The task is to find the biaxial strain in the (001) plane at which PtRu (P4/mmm) has a strain normal to the plane of −1.14 %. A result within 0.20 % counts. We use LDA in GPAW 26.7.0. The available settings are -1.6, -0.8, +0.8 and +1.6 %. No values in between can be computed here.

The first run is at +1.6 %. It gives −1.64 %.

Physics tells us that a crystal that is stretched in a plane usually gets thinner across it. The value is too low, so we step to +0.8 %. The result is −0.83 %. None of the settings gives a result within the tolerance. The target of −1.14 % is bracketed by the neighbours +0.8 % and +1.6 %. Of these, +0.8 % comes closest, with −0.83 %. If we join the two results by a straight line, the target sits at about +1.11 %.